Among 11 films that contain zinc, we look for one whose electron affinity comes to 2.6 eV, allowing 0.1 eV. The electron affinity is obtained with PBE+D3 in SIESTA, candidate by candidate. Geometries were taken from an earlier relaxation with PBEsol.

Values of the band gap, known from earlier calculations, are available for all candidates and are gathered below.

| candidate | crystal structure | film | band gap (eV) |
|---|---|---|---|
| ZnHgO2(11-20) | P3m1 | 8.3 Å | 1.054 |
| Zn5Se2S3(11-20) | R3m | 7.7 Å | 2.807 |
| ZnGeN2(11-20) | R3m | 8.0 Å | 0.475 |
| Li2ZnGeO4(010) | C2/m | 4.4 Å | 1.625 |
| Zn2TeSe(11-20) | R3m | 4.1 Å | 2.910 |
| MgZn3HgS5(11-20) | R3m | 3.9 Å | 2.842 |
| ZnCd3Se2S2(11-20) | R3m | 6.2 Å | 2.000 |
| MgZn2Cd2Te5(010) | Imm2 | 8.9 Å | 1.955 |
| MgZnO2(110) | P4/mmm | 4.2 Å | 1.551 |
| ZnSnSb2(110) | I-42d | 4.4 Å | 0.582 |
| MgZn2CdO4(11-20) | P3m1 | 6.6 Å | 1.611 |

Among films that contain zinc, a larger band gap has mostly gone together with a smaller electron affinity in earlier results, and the search makes use of this.

Calculated first, ZnGeN2(11-20) has an electron affinity of 4.9 eV.

Since the value exceeds the target, the search moves to Zn2TeSe(11-20), whose band gap of 2.910 eV is larger. Its result is 2.6 eV.

Since this falls within the tolerance, the search is complete and this crystal is the answer.